Out of 15 films with (10-10) faces that contain sulfur, the search looks for one with an electron affinity of 2.719 eV ± 0.070 eV. Each candidate is calculated in turn with r2SCAN in VASP. Earlier calculations give the following values of band gap for the candidates.

```
candidate,crystal structure,film,band gap (eV)
CdS(10-10),wurtzite,10.7 Å,1.9
Cd2SeS(10-10),P6_3mc,7.3 Å,1.5
MgZn3Cd2S6(10-10),P31m,5.9 Å,3.0
MgCd5SeS5(10-10),P31m,18.6 Å,2.1
Zr2HfS6(10-10),P-3m1,8.1 Å,1.6
Mg2SnS3(10-10),P-3m1,6.6 Å,2.6
ZnPbSeS(10-10),P6_3mc,6.8 Å,2.3
CdPbSeS(10-10),P6_3mc,7.1 Å,2.0
HgS(10-10),wurtzite,3.6 Å,1.2
BeS(10-10),wurtzite,8.9 Å,4.1
Mg3Se2S(10-10),P-3m1,13.1 Å,1.2
ZnHgS2(10-10),P6_3mc,3.4 Å,1.7
MgPb3S4(10-10),R-3m,3.5 Å,0.5
KBiS2(10-10),R-3m,7.2 Å,0.3
ZnS(10-10),wurtzite,9.8 Å,2.8
```

The choice of candidate is guided by earlier results for films with (10-10) faces that contain sulfur: where the band gap is larger, the electron affinity is mostly smaller.

MgCd5SeS5(10-10) is taken first. Its electron affinity comes out as 4.212 eV.

To bring the result down, a crystal with a larger band gap is chosen, namely BeS(10-10) at 4.1 eV, and it yields 2.604 eV.

This result is too low. A crystal with a smaller band gap is therefore next. This is MgZn3Cd2S6(10-10), with a band gap of 3.0 eV. It gives 3.463 eV.

After three runs, the search is complete and has not found the wanted crystal. The interval from 3.0 eV to 4.1 eV is where its band gap is expected to lie, judging by the results so far and the search rule, yet no remaining candidate falls inside it. The value closest to the aim of 2.719 eV was 2.604 eV, obtained for BeS(10-10).